The target is a volume per atom of 26.0 Å³ for SnPb4Se2S3 (I4/mmm), within 0.1 Å³. The setting to vary is the pressure. Each run uses r2SCAN in VASP. The available settings are 0, 1, 2 and 4 GPa. No others can be used.

First run: at 0 GPa, the value is 27.5 Å³. The value so far is too high. We know that pressure lowers the volume per atom. The next setting is therefore 1 GPa. It gives 27.0 Å³. The value moved toward the target but fell short of it. We go further, to 4 GPa. The result is 25.8 Å³. The results at 1 GPa and 4 GPa bracket the target. We try 2 GPa, which lies in between. The value is 26.5 Å³. The search ends without a match. Neighbouring settings 2 GPa and 4 GPa bracket the target 26.0 Å³. Both results lie outside the tolerance. Setting 4 GPa comes closest, with 25.8 Å³. Interpolating between the two gives about 3.4 GPa.